Among 11 crystals of three elements, one is sought whose effective hole mass lies within 0.080 mₑ of 0.380 mₑ. Candidates are calculated one after the other, using PBEsol in the unnamed code.

The band gaps of the candidates come from earlier calculations. They are as follows.

```
candidate          band gap (eV)
MgZn4Te5 (I-4m2)           1.358
SrCaO4 (C2/m)              2.949
SiGeO4 (P6_3)              4.332
Si2N2O (Cmc2_1)            4.939
ZnBeTe2 (I-42d)            1.936
ZrHf3O8 (P2/m)             3.772
MnCd3Te4 (P-43m)           0.542
Rb4Br3Cl (Im-3m)           4.196
Mg2SnSe3 (Immm)            0.546
Ba3In2O6 (I4/mmm)          0.971
KGdTe2 (R-3m)              0.714
```

For crystals of three elements, the band gap and the effective hole mass mostly rise together. Earlier results show this. The choice of the next candidate follows it.

First candidate: SiGeO4, with an effective hole mass of 2.130 mₑ. Above the target. The search turns to KGdTe2, whose band gap is 0.714 eV, a smaller value. Its result is 0.291 mₑ. A straight line through the last two results puts the target at a band gap of about 0.889 eV. Of the candidates left, Ba3In2O6 comes nearest, with 0.971 eV. It gives 0.917 mₑ. This search ends with no crystal found. It used three runs. The wanted band gap is expected between 0.714 eV and 0.971 eV, based on the results and the search rule. The candidates not yet computed all fall outside that range. The best result is 0.291 mₑ, obtained for KGdTe2.